A target shear modulus among crystals that contain nitrogen

Calculations with SevenNet-l3i5 in SevenNet 0.13.0 are used, one candidate at a time, to find which of 15 crystals that contain nitrogen has a shear modulus of 138.0 GPa to within 4.0 GPa.

Values of the formation energy, known from earlier calculations, are collected below for all candidates.

| candidate | formation energy (eV/atom) |
|---|---|
| Sn2SN2 (Immm) | 0.124 |
| Zr3CN2 (C2/m) | -1.482 |
| Nb2WCN2 (Amm2) | -0.478 |
| HfTiTaN3 (P3m1) | -1.483 |
| YGaIn2N4 (I-4) | -0.412 |
| MgRuN2 (R3m) | -0.134 |
| Hf5SN5O (Cm) | -1.848 |
| AlGa4InN6 (Cm) | -0.547 |
| Zr2Hf3C4N (R3m) | -1.145 |
| ZrHfVN3 (P3m1) | -1.468 |
| SiGe3N4O2 (P1) | -0.835 |
| Zr3HfTi2N6 (P-3m1) | -1.712 |
| Hf3Ti5N8 (P-4m2) | -1.757 |
| TiMoN (C2) | -0.888 |
| ScN (rock salt) | -1.955 |

Among crystals that contain nitrogen, a higher formation energy has mostly gone with a lower shear modulus in earlier results, and the choice of candidates follows this.

For SiGe3N4O2, the first candidate, the shear modulus comes out as 62.3 GPa. With the value too low, ScN follows, having a lower formation energy of -1.955 eV/atom. It gives 140.6 GPa. Since the result is close enough to the target of 138.0 GPa, this is the crystal sought, found after two runs.